# Finding the crystal among crystals of two elements with the wanted density

The aim here is to find, among 13 crystals of two elements, one with a density of 6.5 g/cm³ to within 0.5 g/cm³. Each candidate gets its own PBE calculation in the unnamed plane-wave code, one after the other.

Here is the mean atomic mass of each candidate, which we already know:

```
candidate           mean atomic mass (u)
SnO2 (Pnnm)                           50
Hf4C3 (I-43m)                        107
Mn3H (Cu3Au type)                     41
Al5As (F-43m)                         35
InAs (wurtzite)                       95
TlOs3 (Cu3Au type)                   194
BaH4 (R-3m)                           28
NaSc (P2_13)                          34
SiO2 (P-42_1m)                        20
MnF2 (P-3m1)                          31
Cd3S2 (R-3m)                          80
CdS (Pmmm)                            72
GaS3 (Im-3m)                          41
```

In earlier results for crystals of two elements, those with a higher mean atomic mass have tended to show a higher density, and we use that to choose the next candidate.

1. Starting with NaSc, we get a density of 2.0 g/cm³.
2. The result is below the target, so the next pick has a higher mean atomic mass. That is Cd3S2, with 80 u, and it gives 6.1 g/cm³.

This is the one we were looking for, found after two runs.